To find the biaxial strain in the (0001) plane at which TaMoSeS3 (P3m1) has a volume per atom of 18.9 Å³ (within 0.1 Å³), I ran PBE+D3(BJ) calculations in VASP 6.6.1. We can run the calculations at -2, -1, 0, +1 and +2 % and at no other setting.

The first run is at 0 % and gives 18.7 Å³. So far the value is too low. The next setting follows from the fact that stretching a crystal usually gives it more volume, which points to +1 %. Its result is 19.0 Å³.

With this result inside the tolerance, the search is complete after two runs. An interpolation between the runs puts the exact value of 18.9 Å³ at roughly +0.67 %.